Calculations with PBEsol+D3 in SIESTA are used to identify which of 14 crystals that contain phosphorus has a maximum zone-centre phonon frequency without LO shift of 458 cm⁻¹, within 20 cm⁻¹. The candidates are treated one at a time. The table below gives, for each candidate, the bulk modulus from earlier calculations.

```
candidate     structure  bulk modulus (GPa)
InP         zinc blende                  67
In3AsP2            Imm2                  64
AlInBiP            P3m1                  54
AlP         zinc blende                  87
AlTlAsP             R3m                  65
AgBiPCl             R3m                  65
SiBPN4               R3                 204
Al3SbAsP           P3m1                  69
GaP         zinc blende                  82
LiZnP      half-Heusler                  71
Al3AsP2            Imm2                  82
P2Te2Se            R-3m                  52
BP          zinc blende                 163
Sr2Au2AsP         P-6m2                  64
```

Within crystals that contain phosphorus, earlier results show a higher maximum zone-centre phonon frequency without LO shift mostly accompanying a higher bulk modulus, which guides the selection.

The first crystal calculated is AlTlAsP, with the result 423 cm⁻¹. This is too low, so a crystal with a higher bulk modulus is taken next: LiZnP, whose bulk modulus is 71 GPa. It gives 392 cm⁻¹. The result for LiZnP moved away from the target, contrary to the rule of thumb, so the bulk modulus is evidently not the only factor. The search continues. As the value falls short of the target, the next candidate is chosen with a higher bulk modulus. This is Al3AsP2 (82 GPa), which yields 447 cm⁻¹. The search is complete, since this crystal meets the target, 458 cm⁻¹.